At which pressure does the density of K3Sb (Fm-3m) reach 2.95 g/cm³, within 0.01 g/cm³? Calculations with PBEsol in GPAW are used to find out. The available settings are limited to 0, 0.5, 1 and 1.5 GPa.

The first run, at 0 GPa, gives 2.71 g/cm³. The current value is too low. It is known that pressure raises the density, so 0.5 GPa is the sensible next setting. It gives 2.80 g/cm³. Drawing a straight line through the last two results puts the target near 1.33 GPa. We run the nearest available setting, 1.5 GPa, and get 2.95 g/cm³. That falls within tolerance, which finishes the search in three runs.

All of the runs above appear in the following table, in order of execution.

```
pressure (GPa)	density (g/cm³)
0	2.71
0.5	2.80
1.5	2.95
```